### Choosing the share of Si replaced by Bi that gives Co3RuSi4 (R3) a target lattice parameter c

At which share of Si replaced by Bi does Co3RuSi4 (R3) reach a lattice parameter c of 8.189 Å, within 0.060 Å? This is answered with PBE calculations in the unnamed plane-wave code. Only the settings 0, 6.25, 12.5 and 25 % are available for calculation.

A first calculation at 25 % gives 8.294 Å.

A value that is too high at the end of the range leaves only one direction open. This was the case for the first run. The next run used 12.5 %. The calculation gave 8.010 Å. Between 12.5 % and 25 % there is no further setting to try. The results for these two settings enclose the target of 8.189 Å. Neither is close enough to it. The best available choice is 25 %, which gives 8.294 Å. A linear estimate puts the target at about 20.4 %.